**Search among crystals of four elements for a set minimum direct gap**

The search covers 9 crystals of four elements, and ends when a candidate with a minimum direct gap of 2.477 eV, within 0.100 eV, is found. Each PBEsol calculation is done in VASP 6.6.1. Earlier calculations give the following mean nearest-neighbour distance for the candidates:

```
candidate            mean nearest-neighbour distance (Å)
NaLaTi2O6 (I-42m)                                 2.0548
NaLiCo2O4 (C2/m)                                  1.9739
NbAlPb2O6 (Amm2)                                  2.0440
Y2ScAl2N5 (R3m)                                   2.0183
MgTiGaIr (F-43m)                                  2.6752
Zr2HfTiO8 (I-4)                                   1.9733
ZrHfSi2O8 (P-4m2)                                 1.8305
Cs2Ge2I3Cl3 (P-4m2)                               2.9593
ZrSnPb2O6 (P4/mmm)                                2.2113
```

Earlier results for crystals of four elements show that those with a larger mean nearest-neighbour distance mostly have a smaller minimum direct gap, which guides the choice of candidate.

NaLaTi2O6 is tried first and gives 2.084 eV.

As the result is too low, the search moves to a smaller mean nearest-neighbour distance, choosing Zr2HfTiO8 (1.9733 Å). This gives 3.483 eV.

A linear estimate from the last two results points to a mean nearest-neighbour distance of roughly 2.0319 Å. The closest remaining candidate is NbAlPb2O6, at 2.0440 Å, which gives 1.332 eV.

Drawing a straight line through the two latest results gives a mean nearest-neighbour distance of about 2.0064 Å. Y2ScAl2N5, with 2.0183 Å, is the nearest of those remaining and gives 2.443 eV.

That matches the target of 2.477 eV, and the search stops after four runs.